Task: find which of 15 crystals that contain bromine has a band gap of 2.09 eV within 0.20 eV, calculating the band gap with PBEsol in Quantum ESPRESSO for one candidate at a time. The table lists the formation energy of every candidate, as known from earlier calculations.

\begin{tabular}{lr}
\hline
candidate & formation energy (eV/atom) \\
\hline
KHgBr3 (cubic perovskite) & -1.045 \\
RbBr (zinc blende) & -1.756 \\
Rb2BrClO6 (Cm) & -0.780 \\
CuAuIBr (Pmm2) & -0.121 \\
Li3Ag3H5Br (P3m1) & -0.113 \\
Mg2SbBr (P-6m2) & -0.691 \\
Cu2AgBr3 (I-4m2) & -0.337 \\
Cs3LiBr4 (Pm-3m) & -1.705 \\
Na4I3Br (Pm-3m) & -1.471 \\
K3AgBr4 (Pm-3m) & -1.419 \\
K2Na2Br2O (I4/mmm) & -1.455 \\
CsCdBr3 (P6\_3/mmc) & -1.410 \\
Cs2VPbBr6 (Fm-3m) & -1.371 \\
BaNa4S2Br2 (P4/mmm) & -1.423 \\
Tl2IBr (P4/mmm) & -0.808 \\
\hline
\end{tabular}

Guide: for crystals that contain bromine, earlier results show a smaller band gap mostly where the formation energy is higher.

1. The first run, for K3AgBr4, gives 1.34 eV.
2. Too low. Next is Cs3LiBr4, whose formation energy is lower (−1.705 eV/atom). Result: 3.48 eV.
3. A straight line through the last two results puts the target at a formation energy of about −1.519 eV/atom. Nearest among those left is Na4I3Br (−1.471 eV/atom), which gives 3.65 eV.
4. Against the rule of thumb, Na4I3Br lands further from the target. Formation energy alone does not decide, and the search goes on. To come down, the search turns to a higher formation energy: BaNa4S2Br2 (formation energy −1.423 eV/atom) yields 2.08 eV.

The answer is BaNa4S2Br2, at 2.08 eV, found in four runs.